**Search among films with (11-20) faces for a target ionisation energy**

The aim is to find, among 10 films with (11-20) faces, one with an ionisation energy of 4.684 eV ± 0.050 eV. Candidates are calculated one by one with PBEsol in VASP. Earlier calculations give the band gap for each candidate. These values are listed below.

| candidate | crystal structure | film | band gap (eV) |
|---|---|---|---|
| CdHgSeS(11-20) | P3m1 | 6.4 Å | 1.52 |
| InAs(11-20) | wurtzite | 8.6 Å | 1.08 |
| Sn2TeS(11-20) | R-3m | 8.5 Å | 0.63 |
| K2BrCl(11-20) | R-3m | 9.0 Å | 4.11 |
| InF3(11-20) | R-3c | 13.5 Å | 2.80 |
| GeTe(11-20) | R3m | 12.5 Å | 0.54 |
| Ge5Te2Se2S(11-20) | R3m | 8.0 Å | 0.57 |
| MgScGaO4(11-20) | R3m | 8.2 Å | 3.02 |
| CaPbTeSe(11-20) | – | 9 Å, Se at the surface | 1.46 |
| Al2GaInN4(11-20) | P3m1 | 4.8 Å | 1.07 |

Earlier results for films with (11-20) faces show that those with a larger band gap mostly have a higher ionisation energy. This guides the choice. First candidate: MgScGaO4(11-20). Result: 5.701 eV. To bring the value down, a crystal with a smaller band gap is chosen. This is InF3(11-20) (2.80 eV), which gives 9.589 eV. This goes against the rule of thumb: InF3(11-20) moved the value away from the target. So the band gap alone does not decide it. We continue. To bring the value down, a crystal with a smaller band gap is chosen. This is GeTe(11-20) (0.54 eV), which gives 4.677 eV. This is the crystal sought. The search ends after three runs.